Task: determine the biaxial strain in the (010) plane for which the volume per atom of In3Cu2Au2Sn (Pmm2) equals 20.26 Å³ to within 0.02 Å³, using PBE calculations in VASP 6.6.1. We may carry out runs at -2, -1, 0, +1 and +2 % and at no intermediate or additional settings.

Starting at −1 %, the calculation gives 20.36 Å³. At present the value is too high. It is known that stretching a crystal usually gives it more volume, so the search moves to −2 %. This gives 20.27 Å³. That is close enough to the target, so we stop here.